**Finding the shear strain between [001] and [010] that gives BaTiO3 (Amm2) the wanted band gap**

We're searching for the shear strain between [001] and [010] that gives BaTiO3 (Amm2) a band gap of 2.24 eV, plus or minus 0.02 eV, by running WC in SIESTA at several settings. The structures weren't relaxed again. They had been relaxed with HSE06 before. Runs exist for 0, +1.8, +3.6 and +5.4 %. Those are the only settings we can pick from.

We start at 0 % and get 2.32 eV. So the opening run was at the edge of the range, and it gave too high a value. There is no room to go further out, which means every remaining candidate is on one side. We take +3.6 % next and get 2.10 eV.

A linear estimate from the last two points puts the target near +1.3 %. So we go to +1.8 %, the closest available setting, and get 2.23 eV. That meets the target of 2.24 eV within the tolerance. The search took three runs in total.